The question addressed here is what biaxial strain in the (0001) plane gives S (P3_221) a band gap of 3.01 eV, to within 0.01 eV. Each step is a calculation with HSE06@PBE, carried out in GPAW 26.7.0. The calculations use structures previously relaxed with a different method, r2SCAN+D3(BJ). The available settings are limited to -0.75, 0, +0.75 and +1.5 %.

Starting at 0 %, the value obtained is 2.92 eV. As the result falls short of the target and one run cannot indicate the way to go, a further calculation is done at +0.75 %, with a result of 2.98 eV. Still short of the target, though heading the right way. Continuing to +1.5 % gives 3.01 eV. That lies close enough to 3.01 eV, and the search stops after three runs.